The question is which pressure gives GeO (Cmc2_1) a band gap of 3.055 eV, to within 0.020 eV. I answered it with GLLB-SC calculations in GPAW. All structures had been relaxed with rev-vdW-DF2 before these runs. Runs are only available at 0, 1, 2 and 4 GPa.

First run at 4 GPa, result 2.757 eV. 1 GPa comes next, because the first run sat at the limit of the settings and fell short, leaving only one side. It gives 3.067 eV. That is close enough, so the search stops after two runs.